### Biaxial strain in the (100) plane required for a target maximum zone-centre phonon frequency without LO shift in Ge3Sn (P-4m2)

Question: at which biaxial strain in the (100) plane does the maximum zone-centre phonon frequency without LO shift of Ge3Sn (P-4m2) reach 262.09 cm⁻¹, within 0.60 cm⁻¹? The answer is obtained from PET-OMAD-S calculations in UPET 0.3.1. Calculations are available only at -1, 0, +1 and +2 %.

Run 1: +1 %, result 252.92 cm⁻¹.
The result lies below the target. To find out which way the value moves, a run at +2 % is made, giving 250.19 cm⁻¹.
The change went against the target, so the next setting, 0 %, lies on the other side. It gives 255.42 cm⁻¹.
The value moved toward the target without reaching it, so the setting is taken further, to -1 %. Result: 262.24 cm⁻¹.
This is within the tolerance of the target, and the search ends.